The maximum zone-centre phonon frequency without LO shift across crystals of two elements: finding a match

We search 9 crystals of two elements for a maximum zone-centre phonon frequency without LO shift of 146.3 cm⁻¹, allowing a deviation of 20.0 cm⁻¹. The calculations, one candidate at a time, use LDA in SIESTA 5.4.2. From earlier calculations we know the volume per atom of each candidate, and these values are collected in the table that follows.

```
candidate    structure  volume per atom (Å³)
AlRu         CsCl type                12.919
BiAs               R3m                26.802
AgF          CsCl type                12.385
GeSn         rock salt                23.188
TiO2          P4_2/mnm                10.110
MoN            WC type                 9.824
ScSb         rock salt                23.870
HfC        zinc blende                15.207
CuSe          P4_2/mmc                20.137
```

Since earlier results for crystals of two elements show that those with a larger volume per atom mostly have a lower maximum zone-centre phonon frequency without LO shift, we let the volume per atom guide our choice.

We start with MoN, whose maximum zone-centre phonon frequency without LO shift comes out as 527.4 cm⁻¹. The result lies above the target. Following the rule of thumb, we pick a crystal whose volume per atom is larger, namely CuSe (20.137 Å³), and obtain 274.5 cm⁻¹. A straight line through the last two results puts the target at a volume per atom of about 25.365 Å³. Nearest remaining: BiAs (26.802 Å³), which gives 143.7 cm⁻¹. This matches the target of 146.3 cm⁻¹, so the search stops after three runs.